# Volume per atom of ZnCdO2 (P3m1) versus share of Cd replaced by Mg: search for a target value

We search for the share of Cd replaced by Mg that brings the volume per atom of ZnCdO2 (P3m1) to 13.773 Å³, within 0.100 Å³, using PBE calculations in Quantum ESPRESSO. The available settings are limited to 0, 33.3, 66.7 and 100 %.

We start at 100 % and obtain 12.253 Å³.

With the value of the first run too low at the extreme setting, the search can proceed in one direction only. It continues with 66.7 %, giving 12.929 Å³.

A straight line through the two latest results meets the target near 25 %, so 33.3 % is run next. It gives 13.731 Å³.

The result meets the target of 13.773 Å³ within tolerance, so the search stops here, after three runs.